Among 10 crystals of space group P4/mmm, the aim is to find one with a mean nearest-neighbour distance of 2.25 Å, within 0.02 Å. The mean nearest-neighbour distance is calculated with PBE in VASP, one candidate at a time. The table below lists the candidates together with their mean atomic mass, which is already known.

| candidate | mean atomic mass (u) |
|---|---|
| Ba3ZrSn2O9 | 59 |
| ZrTi2Pb3O9 | 64 |
| CsSrI2Cl | 102 |
| PrMnSO2 | 52 |
| CoNiRu2 | 80 |
| TiRu2W | 108 |
| Ti2CuPt | 89 |
| Mn2GaAu | 94 |
| CoNi9Pt2 | 81 |
| NaScNb2O6 | 35 |

Among crystals of space group P4/mmm, the mean atomic mass and the mean nearest-neighbour distance mostly rise together, according to earlier results. The search uses this relation.

CoNi9Pt2 is calculated first. The result is 2.52 Å. The target lies below this value. The next crystal should have a lower mean atomic mass, and Ba3ZrSn2O9, at 59 u, is chosen. Its result is 2.26 Å. It meets the target of 2.25 Å within the tolerance. The search ends after two runs.